**Selecting one of the crystals with the zinc-blende structure by its bulk modulus**

This search goes through 9 crystals with the zinc-blende structure to find a bulk modulus of 33.94 GPa within 1.00 GPa. The calculations use r2SCAN+D4 in the unnamed plane-wave code, one candidate at a time. For each candidate, the volume per atom has been calculated before. These values are summarised in the table that follows.

| candidate | volume per atom (Å³) |
|---|---|
| BAs | 13.537 |
| CdTe | 34.794 |
| CuBr | 22.273 |
| CdS | 25.098 |
| GaAs | 22.467 |
| CdSe | 28.515 |
| AgBr | 29.953 |
| AlAs | 22.661 |
| InAs | 28.190 |

Earlier results for crystals with the zinc-blende structure show that those with a larger volume per atom mostly have a lower bulk modulus. This guides the choice among the candidates.

1. For CdS, the first candidate, the bulk modulus is 62.40 GPa.
2. Too high a result calls for a larger volume per atom. The candidate AgBr, at 29.953 Å³, gives 34.02 GPa.

This value is within the tolerance. The search ends with this crystal, after two runs.